# Search for the biaxial strain in the (0001) plane that gives BeO (wurtzite) the wanted volume per atom

Calculations with PBE (VASP 6.6.1) were used to establish which biaxial strain in the (0001) plane brings the volume per atom of BeO (wurtzite) to 6.96 Å³, with a tolerance of 0.01 Å³. At -1.5, -1, -0.5 and 0 %, and at no other setting, runs could be performed.

The first run, at 0 %, gives 7.02 Å³. Given that stretching a crystal usually gives it more volume, and that the value so far is too high, the next setting is -1 %. It gives 6.90 Å³.

Joining the last two runs by a straight line gives an estimate of about -0.50 %, and the closest setting that can be used, -0.5 %, gives 6.96 Å³. This lies within the tolerance, so the search ends here.

Below, the complete set of runs described in this section is given in the sequence in which they were made.

```
strain (%)	volume per atom (Å³)
0	7.02
-1	6.90
-0.5	6.96
```